## Progress report: searching crystals of two elements for a given minimum direct gap

The question is which of 11 crystals of two elements has a minimum direct gap of 1.04 eV, within 0.10 eV. I answer it by calculating the candidates one after another with PBE0 in VASP 6.6.1. Before these calculations, the structures had been relaxed with PBE+D3(BJ).

The mean atomic mass of each candidate is already known and is listed below.

| candidate | mean atomic mass (u) |
|---|---|
| Bi2Te3 (R-3m) | 160 |
| V2O5 (Pmmn) | 26 |
| HgO (P3_221) | 108 |
| SiSe2 (Ibam) | 62 |
| BP (R-3m) | 21 |
| WS2 (P6_3/mmc) | 83 |
| In2S3 (P-3m1) | 65 |
| Bi2S3 (R-3m) | 103 |
| Bi2Se3 (R-3m) | 131 |
| CdF2 (rutile) | 50 |
| Al2S3 (P-3m1) | 30 |

Among crystals of two elements, earlier results show that a higher mean atomic mass mostly goes with a smaller minimum direct gap. I let this guide which candidate to try.

1. The first calculation, for Bi2S3, gives 1.72 eV.
2. Above target, so the next candidate is Bi2Se3, with a higher mean atomic mass of 131 u. It gives 1.11 eV.

With this result, I have found the crystal I was looking for, after two runs.